Calculations with rVV10 in the unnamed code, done one candidate at a time, were used to find which of 14 crystals that contain tungsten has a formation energy of −0.9331 eV/atom, within 0.0500 eV/atom.

The volume per atom of each candidate is known from earlier calculations:

```
candidate   structure  volume per atom (Å³)
WSnTeS3        P2_1/m                24.288
WTe2             Pa-3                25.858
WMo3Se8         P-6m2                21.355
WSnS4            P3m1                21.241
WMo3SeS7           Cm                18.913
Au8WSe6S         P3m1                25.073
TaWTe4          P-3m1                27.448
Ta2W2Te5S3       P3m1                24.051
WMoS4           P-6m2                18.570
WMoSe6           Amm2                25.611
WMoTe3S          C2/m                24.525
VWTe2S2          P3m1                22.261
W2TeSe3            Cm                22.740
WMo3Te8          Imm2                26.596
```

In crystals that contain tungsten, the volume per atom and formation energy have mostly moved together in earlier results: a larger volume per atom, a higher formation energy. That is used to pick the next candidate.

Starting with WMoTe3S, the formation energy comes out as −0.2654 eV/atom.

Above target, so the next candidate has a smaller volume per atom: WMo3SeS7 at 18.913 Å³. It gives −0.9046 eV/atom.

This crystal meets the target within the tolerance. Total: two runs.